# Setting the volume per atom of AuSbAsCl (P3m1) through the pressure

The task is to find the pressure at which AuSbAsCl (P3m1) has a volume per atom of 20.600 Å³, within 0.080 Å³, using LDA in SIESTA 5.4.2. Calculations are available only at the following settings: 0, 2, 4 and 6 GPa.

Starting at 0 GPa, the value comes out as 21.794 Å³.

It is known that pressure lowers the volume per atom. As the value is too high, the search moves to 4 GPa and obtains 20.633 Å³.

The result meets the target of 20.600 Å³ within the tolerance, so no further run is needed. The search took two runs.